## Tuning the volume per atom of InNiPd2 (F-43m) by pressure

We seek the pressure that brings the volume per atom of InNiPd2 (F-43m) to 14.24 Å³. The tolerance is 0.02 Å³. Calculations use PET-OMAD-S in UPET. Calculations are available only at 0, 2, 4 and 6 GPa.

At 4 GPa, the result is 14.41 Å³. So far the value is too high. The next setting is 6 GPa, chosen because pressure lowers the volume per atom. It gives 14.25 Å³. It matches the target of 14.24 Å³ within the tolerance. No further runs are needed.